Using PET-OMAD-S in UPET 0.3.1, we look for the share of Sb replaced by As that brings the mean nearest-neighbour distance of AlGaIn2Sb4 (R3m) to 2.52 Å, allowing a tolerance of 0.01 Å. Calculations are available only at the following settings: 0, 25, 62.5, 75 and 100 %.

We begin at 62.5 %, where the calculation yields 2.55 Å. Being above the target, this result calls for a second run to fix the direction. At 25 %, the value is 2.63 Å. The last two runs, joined by a straight line, point to roughly 77 %. At 75 %, the closest setting available, the value is 2.52 Å. That result is close enough to the target, so no further runs are needed. In total the search took three runs.

The table below lists every run described above, in the order in which it was carried out.

```
share replaced (%)  mean nearest-neighbour distance (Å)
62.5                                               2.55
25                                                 2.63
75                                                 2.52
```